## Search for the biaxial strain in the (010) plane at which Si2Ge2SnC (Imm2) reaches a target in-plane stress

The in-plane stress of Si2Ge2SnC (Imm2) is to reach 4.1 GPa, within 0.4 GPa, by choice of the biaxial strain in the (010) plane. Runs use PBE in VASP. Runs are possible only at the following settings: -2.4, -1.2, +1.2 and +2.4 %.

A first run at -1.2 % yields -2.3 GPa. The value so far is too low. Since more stretching needs more tensile stress, the next run uses +1.2 %, which gives 2.2 GPa. Taking the last two runs as a straight line, the target falls at about +2.2 %. The closest setting available, +2.4 %, yields 4.1 GPa. This meets the target within the tolerance. The search ends after three runs.